Searching crystals of space group I4_1/amd that contain silicon for a target volume per atom

Among 8 crystals of space group I4_1/amd that contain silicon, we want one whose volume per atom comes to 13.75 Å³, within 0.50 Å³. Calculations run one candidate at a time with PBEsol in VASP.

The following table gives the known mean atomic mass of each candidate.

```
candidate  mean atomic mass (u)
HfSiS4                     55.8
CoNiSi4                    38.3
ZrSiSe4                    72.5
SiO2                       20.0
BaSi2                      64.5
Si2C                       22.7
TiSiS4                     34.0
SiSn2                      88.5
```

Among crystals of space group I4_1/amd that contain silicon, a higher mean atomic mass has mostly gone with a larger volume per atom in earlier results. We use that to guide the choice.

To start, we calculate ZrSiSe4 and get 24.46 Å³. The value lies above the target, and TiSiS4, whose mean atomic mass of 34.0 u is lower, is tried next. The result is 18.82 Å³. The result is too high, so the next mean atomic mass should be lower. SiO2 has 20.0 u. It gives 8.65 Å³. A straight line through the last two results puts the target at a mean atomic mass of about 27.0 u. Of the candidates left, Si2C comes nearest (22.7 u), and it gives 12.88 Å³. We are closing this search with no hit. Judging by the results so far and the rule we searched by, the mean atomic mass of the wanted crystal should lie between 22.7 u and 34.0 u. None of the untried candidates has a mean atomic mass in that interval. The closest was Si2C, with 12.88 Å³.